### Finding a crystal with a target density of states near the Fermi level among films that contain silver

We want to find, among 9 films that contain silver, one with a density of states near the Fermi level of 0.58 states/eV per atom (within 0.04 states/eV per atom). Each candidate is calculated in turn using r2SCAN in the unnamed code.

Here is the mean nearest-neighbour distance for each candidate, taken from earlier calculations:

```
candidate,crystal structure,film,mean nearest-neighbour distance (Å)
In8Cu3Ag3Sn4(100),–,"10 Å, Sn at the surface",2.7372
ZnCuAgPt(110),–,"9 Å, Ag at the surface",2.5959
Th2Ag(101),I4/mcm,11.3 Å,3.0870
Ag2GeO3(100),Pmmn,4.6 Å,1.8706
InCu4Ag2Sn(100),–,"9 Å, In at the surface",2.6572
ZrAg5(110),P4/mmm,8.3 Å,2.8699
Cu2AgSn(001),Cmcm,8.8 Å,2.6760
Th4AgAu(101),–,"9 Å, Au at the surface",3.0645
Cu3Ag3Sb2(100),–,"9 Å, Ag at the surface",2.6408
```

Earlier results show that, for films that contain silver, those with a larger mean nearest-neighbour distance mostly have a higher density of states near the Fermi level. The choice of candidates follows this.

Starting with Th4AgAu(101), the calculated density of states near the Fermi level is 1.21 states/eV per atom. Too high, so the next choice is ZnCuAgPt(110), whose mean nearest-neighbour distance is smaller at 2.5959 Å. The result is 0.34 states/eV per atom. Drawing a straight line through the last two points, the target corresponds to a mean nearest-neighbour distance near 2.7252 Å. The nearest remaining crystal is In8Cu3Ag3Sn4(100) (2.7372 Å), which gives 0.47 states/eV per atom. From a straight line through the two most recent results, the target should sit at a mean nearest-neighbour distance of about 2.8568 Å. The best match left is ZrAg5(110) at 2.8699 Å, giving 0.57 states/eV per atom. With this result the crystal counts as a match for 0.58 states/eV per atom, and no further candidates need to be checked.